### The strain normal to the plane of Ti4C3 (R-3m) as a function of biaxial strain in the (10-10) plane

For Ti4C3 (R-3m), the biaxial strain in the (10-10) plane is sought at which the strain normal to the plane equals -2.19 % to within 0.40 %. The calculations employ PBEsol and were run in VASP. Calculations can be carried out only at the following settings: -3, -1.5, +1.5 and +3 %.

The initial run was made at -1.5 % and produced 1.93 %.

It is established that a crystal that is stretched in a plane usually gets thinner across it. Given that the value so far is too high, the next setting to examine is +3 %, and its result is -4.36 %.

A linear estimate from the last two results places the target at about +1.4 %. The run was made at +1.5 %, the closest setting available, and yielded -2.06 %.

The tolerance is met, and the search is accordingly closed.